Target: a density of 5.78 g/cm³ for ZrNiSi2 (Pmc2_1), within 0.01 g/cm³, to be reached by adjusting the biaxial strain in the (100) plane. Runs use PBEsol in VASP. We can run at 0, +0.5, +1 and +1.5 %, nothing in between.

Starting at 0 %: 5.81 g/cm³. Current result too high, and stretching a crystal usually lowers its density, so the search moves to +1 %. Result: 5.75 g/cm³. By a straight line through the last two points, the target lies at about +0.50 %. The run at +0.5 %, the closest setting available, gives 5.78 g/cm³. Target reached within the tolerance after three runs, so no further runs are needed.